Which of 13 tellurium vacancies in crystals that contain sulfur has a defect formation energy of 2.63 eV, within 0.04 eV? We calculate the defect formation energy for one candidate at a time with rev-vdW-DF2 in VASP. The table below shows the outward shift of the neighbours of each candidate, as found in earlier calculations.

\begin{tabular}{lrrr}
\hline
candidate & crystal structure & defect & mean outward shift of neighbours (Å) \\
\hline
W3MoTe4S4 & P3m1 & Te vacancy (site 2 of 4), cell of 35 atoms & -0.193 \\
W2Mo2Te7S & Pm & Te vacancy (site 6 of 7), cell of 23 atoms & -0.084 \\
Mo2TeSe2S & P3m1 & Te vacancy, cell of 23 atoms & -0.077 \\
Mo4Te6SeS & Pm & Te vacancy (site 4 of 6), cell of 23 atoms & -0.093 \\
GeSnTeS & R3m & Te vacancy, cell of 27 atoms & -0.048 \\
WMoTe2S2 & P3m1 & Te vacancy (next to 3 Mo), cell of 23 atoms & -0.052 \\
Ga8Te2Se3S3 & P1 & Te vacancy (site 2 of 2), cell of 31 atoms & -0.319 \\
WMoTe3S & P3m1 & Te vacancy (site 3 of 3), cell of 23 atoms & -0.019 \\
Mo4Te3Se3S2 & P3m1 & Te vacancy (site 2 of 3), cell of 35 atoms & -0.059 \\
Mo2Te3S & P3m1 & Te vacancy (site 2 of 3), cell of 23 atoms & -0.091 \\
TaMoTe2S2 & P-6m2 & Te vacancy, cell of 23 atoms & -0.203 \\
W2TeSe2S & P3m1 & Te vacancy, cell of 23 atoms & -0.121 \\
WMoTeS3 & P3m1 & Te vacancy, cell of 23 atoms & -0.069 \\
\hline
\end{tabular}

For tellurium vacancies in crystals that contain sulfur, earlier results show that a larger outward shift of the neighbours mostly goes with a higher defect formation energy. This guides the choice.

The first candidate is the Te vacancy in Mo4Te6SeS. Its defect formation energy comes out as 2.54 eV.

That is too low. So we take a crystal with a larger outward shift of the neighbours: the Te vacancy in Mo2TeSe2S, at -0.077 Å. It gives 1.92 eV.

The result for the Te vacancy in Mo2TeSe2S moved away from the target, against the rule of thumb. So outward shift of the neighbours is not all that counts. The search goes on. Since the value is too low, the next candidate has a larger outward shift of the neighbours. That is the Te vacancy in WMoTe3S, with -0.019 Å. Its result is 2.62 eV.

This crystal fits. No further candidate is needed.